# Searching crystals that contain silicon for a wanted maximum zone-centre phonon frequency without LO shift

The search covers 8 crystals that contain silicon. Target: a maximum zone-centre phonon frequency without LO shift of 888 cm⁻¹, within 10 cm⁻¹. Each run is one PET-OMAD-S calculation in UPET for one candidate.

Known in advance: the mean atomic mass of each candidate. Here it is:

| candidate | mean atomic mass (u) |
|---|---|
| Pt2SiGe (P2_1/m) | 123 |
| ZrSiCN (P4/mmm) | 36 |
| HfSiS4 (Cmmm) | 56 |
| TiNiSi (Pnma) | 45 |
| Si3SnC4 (R3m) | 31 |
| RuWSi2 (Heusler) | 85 |
| NbWSi2Ge2 (Amm2) | 80 |
| Si9Ge (R3m) | 33 |

We use a trend from earlier results. In crystals that contain silicon, the maximum zone-centre phonon frequency without LO shift is mostly lower when the mean atomic mass is higher.

For Si9Ge, the first candidate, the maximum zone-centre phonon frequency without LO shift is 500 cm⁻¹.

Below the target. Next candidate: Si3SnC4, with a lower mean atomic mass of 31 u. Result: 882 cm⁻¹.

This is the crystal we wanted. It took two runs.